The question is which of 16 crystals of four elements comes within 0.100 eV/atom of a formation energy of −0.401 eV/atom. Calculations with LDA in SIESTA check one candidate at a time.

The table lists the mean nearest-neighbour distance of every candidate, taken from earlier calculations.

| candidate | mean nearest-neighbour distance (Å) |
|---|---|
| TaPtSe2S2 (C2/m) | 2.4608 |
| ScSnSe2I (I-4m2) | 2.7182 |
| LiZnAuSn (F-43m) | 2.7763 |
| NbRe3Se4S4 (Pm) | 2.4264 |
| ReWMo2Te8 (Pmm2) | 2.7020 |
| BaSrRu2O6 (Amm2) | 2.0950 |
| Mg4SiGeO8 (P3m1) | 1.7994 |
| RbTiSeO (Pmm2) | 2.2445 |
| TiGePTe2 (R3m) | 2.6472 |
| Hf2NbW2N5 (Cm) | 2.1452 |
| Y3Al2InN6 (P3m1) | 2.0557 |
| Ga2Sb3AsN4 (Imm2) | 2.1012 |
| AlGa2As2P (I-4m2) | 2.4029 |
| Sc2GaInO6 (P-6m2) | 2.0169 |
| CuAgPtSn (F-43m) | 2.7275 |
| Sr2NbRuO6 (P4/mbm) | 2.0731 |

Earlier results for crystals of four elements show a trend: the mean nearest-neighbour distances and formation energies mostly rise together. This trend steers the choice of the next candidate.

We start with Mg4SiGeO8. Its formation energy comes out as −2.884 eV/atom.

The value is too low. Next comes TaPtSe2S2, with a larger mean nearest-neighbour distance of 2.4608 Å, and it gives −0.647 eV/atom.

Since the value is too low, we choose TiGePTe2, whose mean nearest-neighbour distance is larger at 2.6472 Å. Its result is −0.368 eV/atom.

This is the crystal sought. The search takes three runs in all.